Among 8 films with (110) faces, we looked for an ionisation energy of 7.6 eV, within 0.2 eV. The ionisation energy was computed with RPBE in SIESTA for one candidate at a time.

Earlier calculations give the band gap of every candidate. These values are listed below.

```
candidate      crystal structure    film  band gap (eV)
ZrSiO4(110)             I4_1/amd   9.4 Å           4.03
SiGeO4(110)               I4_1md   6.5 Å           2.47
BSb(110)             zinc blende   3.7 Å           0.91
AlN(110)             zinc blende   7.7 Å           2.39
Sn4PbTe5(110)             I4/mmm  12.9 Å           0.76
LuN(110)               rock salt  10.1 Å           0.49
TiO2(110)                 rutile   6.6 Å           2.28
KNaAu2(110)               P4/mmm   5.3 Å           0.22
```

We guided the choice by a trend seen in earlier results for films with (110) faces. Those with a larger band gap mostly show a higher ionisation energy.

1. We began with TiO2(110), which gives 7.1 eV.
2. To raise the result, we chose AlN(110), whose band gap is larger (2.39 eV). This gives 5.4 eV.
3. AlN(110) does not follow the rule of thumb, since its result lies further from the target. The band gap is not the only factor. To raise the result, we chose ZrSiO4(110), whose band gap is larger (4.03 eV). This gives 7.5 eV.

Its value matches 7.6 eV within the tolerance, so this crystal is the one we looked for.